I want to find, among 11 crystals of space group P-4m2 that contain sulfur, one with a band gap of 2.37 eV, within 0.09 eV. I compute the candidates one after another with PBEsol in FLEUR. The geometries had been relaxed with PBE before I ran these calculations. For every candidate I already have the mean atomic mass:

| candidate | mean atomic mass (u) |
|---|---|
| Hg2SeS | 128.1 |
| Zn2SeS | 60.4 |
| MgCu2S2 | 43.1 |
| Be2SeS | 32.3 |
| NaLi2AgS2 | 34.8 |
| Mg2SeS | 39.9 |
| Cd2TeS | 96.1 |
| ZrSnS4 | 56.4 |
| Zn2SO | 44.7 |
| CdZnS2 | 60.5 |
| Cd2SeS | 84.0 |

In earlier results for crystals of space group P-4m2 that contain sulfur, the ones with a higher mean atomic mass have mostly shown a smaller band gap. This guides which candidate I try next.

1. For the first candidate, Zn2SeS, the result is 1.36 eV.
2. Too low. The next candidate has a lower mean atomic mass: Be2SeS (32.3 u). The result is 2.37 eV.

That matches the target of 2.37 eV within the tolerance, and I stop after two runs.